# A target volume per atom among crystals of two elements

Using BLYP+D4 in VASP 6.6.1, we calculate the volume per atom of 10 crystals of two elements one by one until a value of 13.21 Å³, within 0.60 Å³, turns up.

The table below gives the known mean atomic mass of every candidate.

| candidate | mean atomic mass (u) |
|---|---|
| MoSe2 (P6_3/mmc) | 84.63 |
| PtSe2 (CdI2 type) | 117.67 |
| SiC (P6_3mc) | 20.05 |
| TiB2 (P6/mmm) | 23.16 |
| LiCl (rock salt) | 21.20 |
| InP (zinc blende) | 72.90 |
| AlRu (CsCl type) | 64.03 |
| BiS (CsCl type) | 120.52 |
| PbSe (rock salt) | 143.09 |
| WSi2 (I4/mmm) | 80.00 |

For crystals of two elements, earlier results show that the volume per atom is mostly larger where the mean atomic mass is higher. We let this guide the search.

First up is MoSe2, which gives 20.42 Å³. The value is above the target. A lower mean atomic mass is therefore sought, and TiB2 (23.16 u) is calculated next, giving 8.27 Å³. Because the result is too low, InP is calculated next. Its mean atomic mass of 72.90 u is higher, and it yields 26.08 Å³. That result is too high, so a crystal with a lower mean atomic mass comes next: AlRu, whose mean atomic mass is 64.03 u. It gives 13.30 Å³. That matches the target within the tolerance. This crystal is the one we were looking for.